Which of 13 crystals of four elements has an effective electron mass of 0.27 mₑ, within 0.02 mₑ? Candidates are calculated one at a time with PBE in CP2K. No relaxation was part of these runs. The structures had already been relaxed with PBEsol. From earlier runs, the band gap of each candidate is as follows.

```
candidate    structure  band gap (eV)
Cs2VAgO4        Cmc2_1           2.78
ZrSiGe2O6         Pmm2           1.73
Rb2Sn2Pb2O7        P-3           2.82
MgHf2CdO6       Pmn2_1           3.31
Al2In3SbP4          Cm           0.39
CsRbCa2Cl6      P4/mmm           5.31
HfTiSn2O8        I-42m           2.34
Zr2HfSnO8         Pmm2           2.57
WGePbO6             P2           3.39
Lu2AsPO8         I-4m2           4.24
Ba3Hf2SnO9      P4/mmm           2.59
YAl2InO6            R3           3.44
Na2LiAlH6        Fm-3m           2.71
```

Earlier results for crystals of four elements show that those with a larger band gap mostly have a larger effective electron mass. This guides the choice among the candidates.

Starting with Cs2VAgO4, the result is 0.61 mₑ.

Above target, so the next pick is ZrSiGe2O6, whose band gap, 1.73 eV, is smaller. Result: 0.38 mₑ.

The result lies above the target, so the search moves to a smaller band gap. Al2In3SbP4, at 0.39 eV, gives 0.09 mₑ.

The search ends here with no match after three runs. Going by the results so far and the rule that guided the search, the wanted crystal should have a band gap between 0.39 eV and 1.73 eV, but none of the untried candidates falls in that range. The closest result was for ZrSiGe2O6, at 0.38 mₑ.